## Which of the crystals that contain silicon has the formation energy we want?

Among 8 crystals that contain silicon, the aim is one with a formation energy of -0.45 eV/atom, give or take 0.10 eV/atom. The formation energy is calculated with PBEsol in VASP for one candidate after another.

Earlier calculations already give the volume per atom of each candidate, as the table shows.

| candidate | structure | volume per atom (Å³) |
|---|---|---|
| LuNbSiGeO8 | I-4m2 | 11.254 |
| Ga4SiPb | R3m | 20.768 |
| NiPdIr2Si3Ge | Pm | 14.055 |
| Pt2SiSn | Pmc2_1 | 17.388 |
| TaNbMo2Si4 | Pmmm | 14.748 |
| CuSi2SnO6 | C2/c | 12.778 |
| Zr2Hf4SiGeO16 | P-4m2 | 12.106 |
| MgSiN2 | Pna2_1 | 10.655 |

Earlier results for crystals that contain silicon show that those with a larger volume per atom mostly have a higher formation energy as well, which helps guide the choice. A calculation for Zr2Hf4SiGeO16 opens the search and yields -3.13 eV/atom. To bring the value up, a crystal with a larger volume per atom is chosen: Ga4SiPb, at 20.768 Å³. It gives 0.14 eV/atom. Too high, then. Next is Pt2SiSn, whose volume per atom of 17.388 Å³ is smaller, and it yields -0.57 eV/atom. After three runs, the search ends without a match. Judging by the results so far and the rule that steered the search, the crystal being sought should have a volume per atom between 17.388 Å³ and 20.768 Å³, yet none of the untried candidates falls in that range. The nearest result came from Pt2SiSn, at -0.57 eV/atom.